The task: find which of 9 crystals of space group Pnma that contain silicon reaches a bulk modulus of 137.79 GPa, within 6.00 GPa, calculating one candidate at a time with PET-OMAD-S in UPET. The table lists the mean nearest-neighbour distance of each candidate from earlier calculations.

```
candidate  mean nearest-neighbour distance (Å)
Ba2Si                                    3.287
Sr2Si                                    3.168
ZrMoSi                                   2.582
ZrNiSi                                   2.460
TiCoSi                                   2.368
NbPdSi                                   2.495
PtSi                                     2.417
ZrPtSi                                   2.563
Ca2Si                                    2.998
```

Among crystals of space group Pnma that contain silicon, a larger mean nearest-neighbour distance mostly goes with lower values of bulk modulus, according to earlier results. The search uses this.

First comes Ca2Si, which gives 37.16 GPa. The value is too low, so NbPdSi is tried next for its smaller mean nearest-neighbour distance of 2.495 Å. It gives 191.78 GPa. Through the last two results, a straight line meets the target near a mean nearest-neighbour distance of 2.671 Å. ZrMoSi, with 2.582 Å, is closest of those left and gives 170.18 GPa. Of all three runs, the one closest to the goal was that of ZrMoSi, at 170.18 GPa. By the results so far and the guiding rule, the crystal sought should have a mean nearest-neighbour distance between 2.582 Å and 2.998 Å, yet no candidate still untried lies there, and the search ends.